### The biaxial strain in the (0001) plane that gives NaLiNb2O6 (R3) a chosen band gap

Runs with PBE in SIESTA search for the biaxial strain in the (0001) plane that brings the band gap of NaLiNb2O6 (R3) to 2.99 eV, within 0.01 eV. Geometries were taken from PBEsol relaxations done before these calculations. The available settings are -2, -1, 0, +1 and +2 %, and nothing in between can be run.

A first calculation at +1 % returns 3.03 eV.
The value exceeds the target. To find the direction, a second run is made at +2 %. Result: 2.99 eV.
Close enough to 2.99 eV. The search stops after two runs.